Which of 11 crystals that contain germanium has a minimum direct gap of 1.478 eV, within 0.020 eV? The minimum direct gap is calculated with TASK in GPAW, one candidate at a time. Before these calculations, the structures had already been relaxed with rev-vdW-DF2. Each candidate comes with a known mean atomic mass:

```
candidate     structure  mean atomic mass (u)
Ge5Sn3TeSe7          Pm                  87.5
Y2Ge2O5           P-3m1                  44.8
Ge2Sn2TeSeS2         Pm                  81.7
Ge4Se3S              Pm                  69.9
GaGe2BiS5          P3m1                  64.9
InGe2BiS5          P3m1                  69.9
Ge2SeS           Pmn2_1                  64.1
GeBi2Sb2S7         P3m1                  79.9
Ge2SeS             Amm2                  64.1
GeSnTeSe         Pmn2_1                  99.5
Ge2Sn2TeSe3          Pm                  93.4
```

Among crystals that contain germanium, a higher mean atomic mass usually goes with a smaller minimum direct gap. The search uses this as a guide. The first candidate is GaGe2BiS5. Its minimum direct gap comes out at 1.079 eV. This is below the target. A candidate with a lower mean atomic mass should help, and Y2Ge2O5 has one, at 44.8 u. Its result is 1.489 eV. That result is close enough to the target of 1.478 eV. The search ends with this crystal.